Which biaxial strain in the (10-10) plane brings the mean nearest-neighbour distance of Cs2PtC2 (P-3m1) to 2.2259 Å? We accept results within 0.0020 Å. Each run is done with VASP 6.6.1 at the r2SCAN level. The list of possible settings is fixed: -2.25, -1.5, -0.75 and 0 %. Runs at other settings are not possible.

The search begins at 0 %, with a result of 2.2359 Å. So far the result is too high. From physics, stretching a crystal usually moves its atoms apart. The next setting is chosen on the side this points to. -1.5 % gives 2.2149 Å. Drawing a straight line through the last two results gives about -0.71 %. The next run is at -0.75 %, the nearest option. The result is 2.2255 Å. That is close enough to 2.2259 Å. We stop after three runs.